The volume per atom of 10 crystals that contain magnesium is not yet known. One with 24.98 Å³, within 0.60 Å³, is wanted. They are calculated one at a time with revPBE in ABINIT. Known beforehand is the mean atomic mass of every candidate:

| candidate | mean atomic mass (u) |
|---|---|
| MgPd (CsCl type) | 65.4 |
| MgAg (CsCl type) | 66.1 |
| MgGeN2 (P3m1) | 31.2 |
| MgAu (CsCl type) | 110.6 |
| MgSiN2 (P3m1) | 20.1 |
| MgS (rock salt) | 28.2 |
| Mg3Bi2 (P-3m1) | 98.2 |
| MgO (rock salt) | 20.2 |
| LuMg3 (Cu3Au type) | 62.0 |
| Mg3Sb2 (P-3m1) | 63.3 |

Earlier results on crystals that contain magnesium give a trend. Where the mean atomic mass is higher, the volume per atom is mostly larger. The choice of candidate follows it.

The first candidate is MgS. Its volume per atom comes out at 18.28 Å³. Since this falls short of the target, the search moves to a higher mean atomic mass. LuMg3 has 62.0 u and gives 25.04 Å³. This is the crystal sought. The search took two runs.